**Determination of the biaxial strain in the (100) plane at which Cu3PTe4 (I-42m) attains a target volume per atom**

For Cu3PTe4 (I-42m), the biaxial strain in the (100) plane giving a volume per atom of 26.039 Å³, with a tolerance of 0.040 Å³, was searched for. The calculations were carried out at the MACE-MPA-0 level using MACE. Calculations can be performed only at the following settings: -2, -1, 0, +1 and +2 %.

Initially, 0 % was used, and 26.257 Å³ was obtained. A value that is too high has been obtained up to this point. Since stretching a crystal usually gives it more volume, the setting −1 % is selected next, and the result is 26.063 Å³. The target of 26.039 Å³ is thus met within the tolerance, and the search is ended after two runs.